This record asks which of 10 crystals that contain sulfur has a band gap of 2.97 eV, to within 0.08 eV. The band gap is calculated for one candidate at a time with HSE06@PBE in GPAW 26.7.0. All structures were relaxed with r2SCAN+D3(BJ) in an earlier step, and were not relaxed again for these calculations.

The table below gives the known mean atomic mass for every candidate.

```
candidate    structure  mean atomic mass (u)
In8Te2Se3S3         Cm                  94.2
PtSnSe2S2         P3m1                  89.3
GeSn2Se5S           Cm                  81.9
Al8Te3Se3S2         Pm                  56.2
ZrSn2S6           C2/m                  57.9
Ga2TeS             R3m                  74.8
Mg3Bi2S2Cl8       C2/m                  55.9
ZnGa2S4          I-42m                  47.6
HfSnS4           P-3m1                  70.9
MoTeS              R3m                  85.2
```

For crystals that contain sulfur, earlier results link a higher mean atomic mass to a smaller band gap in most cases, so candidates were chosen with this in mind. First candidate: In8Te2Se3S3, 1.00 eV. The value is below the target, so Al8Te3Se3S2 is chosen for its lower mean atomic mass of 56.2 u. Its result is 1.56 eV. As the result falls short of the target, the next candidate has a lower mean atomic mass. ZnGa2S4 (47.6 u) yields 3.14 eV. The value is above the target, so Mg3Bi2S2Cl8 is chosen for its higher mean atomic mass of 55.9 u. Its result is 3.00 eV. The search ends with this crystal, whose result is within the tolerance.